Question: what pressure gives HfGeSnC (R3m) a density of 7.68 g/cm³, within 0.01 g/cm³? The runs below use PET-OMat-S as implemented in UPET. Runs are available at 0, 1, 2 and 3 GPa and at no other settings.

The first run, at 1 GPa, gives 7.59 g/cm³.

So far the result is too low. Because pressure raises the density, the next run used 2 GPa. It gives 7.68 g/cm³.

This meets the target within the tolerance, which ends the search after two runs.